Pressure and the Fermi velocity of Ta (bcc)

This section determines the pressure at which the Fermi velocity of Ta (bcc) reaches 6.297 ×10⁵ m/s, within 0.030 ×10⁵ m/s, using PBEsol calculations in Quantum ESPRESSO 7.5. Calculations are available only at the settings 0, 4, 8, 12 and 16 GPa.

The first run, at 16 GPa, gives 6.660 ×10⁵ m/s. The value from the first run, made at the end of the available range, is too high. The search accordingly moves to the settings that remain on one side, beginning with 12 GPa, which gives 6.539 ×10⁵ m/s.

By a linear estimate through the last two points, the target lies at about 4.0 GPa. The next run therefore uses 4 GPa and gives 6.281 ×10⁵ m/s. The target of 6.297 ×10⁵ m/s is thereby met within the tolerance, and the search ends after three runs.